Calculations with PBEsol in SIESTA are used to find at which biaxial strain in the (001) plane the minimum direct gap of Y2C3N6 (C2/m) comes to 2.41 eV, within 0.01 eV. The choice of setting is limited to -2.4, -1.2, 0, +1.2 and +2.4 %.

A first calculation at +1.2 % yields 2.46 eV. The value is above the target. To find the direction, we run at 0 % and get 2.44 eV. The direction was right, the step too short. We continue to −2.4 % and get 2.37 eV. A straight line through the last two runs reaches the target at about −1.0 %. The nearest available setting is −1.2 %. It gives 2.41 eV. This meets the target. At −1.2 % the value is 2.41 eV. The search took four runs.